Searching crystals of three elements for a target density

Our task is to find, among 13 crystals of three elements, a crystal with a density of 11.514 g/cm³, within 0.400 g/cm³. Each candidate gets its own PET-OMat-S calculation in UPET.

The mean atomic mass is known for each crystal, and we list it below:

```
candidate  structure  mean atomic mass (u)
ScTi2V          Pmm2                  47.9
Ta2Nb2W         Fmm2                 146.3
In5As2P3        Imm2                  81.7
YTi3N4         Pm-3m                  36.1
NaGaS2         I-42d                  39.2
In3AsP2         P4mm                  80.2
Mg2NF       I4_1/amd                  20.4
Al3Pt2Ru        Cmmm                  95.4
RuOsP4        P2_1/c                  69.2
HfRu2N3        P-3m1                  70.4
ZrHf2N4           Pm                  72.0
Hf3TiW8          R3m                 171.2
MgZn3Se4        P3m1                  67.0
```

For crystals of three elements, earlier results tell us something useful: when the mean atomic mass is higher, the density is mostly higher too. So we let the mean atomic mass steer the search.

First up is Mg2NF. It comes out at 2.997 g/cm³. That is too low, so we pick a crystal with a higher mean atomic mass: Al3Pt2Ru, at 95.4 u, which gives 11.161 g/cm³. That matches what we want, so this crystal is our answer.